# Finding the biaxial strain in the (10-10) plane that gives InAs (wurtzite) a chosen density

I tried to determine the biaxial strain in the (10-10) plane at which InAs (wurtzite) reaches a density of 5.434 g/cm³, allowing a deviation of 0.008 g/cm³. All runs were done with HSE06 in VASP 6.6.1. Only -0.8, 0, +0.8 and +1.6 % could be used as settings in my runs.

I started at 0 % and got 5.544 g/cm³. Because stretching a crystal usually lowers its density, and my value was too high, I tried +0.8 % next and obtained 5.490 g/cm³.

Using the last two runs for a linear estimate, I expected the target at roughly +1.63 %. At +1.6 %, the closest setting I had, the result was 5.435 g/cm³. Since this lies within the tolerance, I took it as the final result and stopped.